**Which biaxial strain in the (001) plane brings the mean nearest-neighbour distance of WMoSe2S2 (Pm) to a set value**

Using PBE+D3(BJ) in VASP, we calculate the mean nearest-neighbour distance of WMoSe2S2 (Pm) at several values of the biaxial strain in the (001) plane until it reaches 2.428 Å, within 0.001 Å. Here the available settings are -4.5, -3, -1.5 and 0 %, and results exist for no others.

We begin at 0 % and obtain 2.445 Å. The result up to now is too high. It is known that stretching a crystal usually moves its atoms apart, so the setting should be changed in that sense, and we therefore try -3 %, obtaining 2.428 Å. This meets the target of 2.428 Å within the tolerance, which ends the search.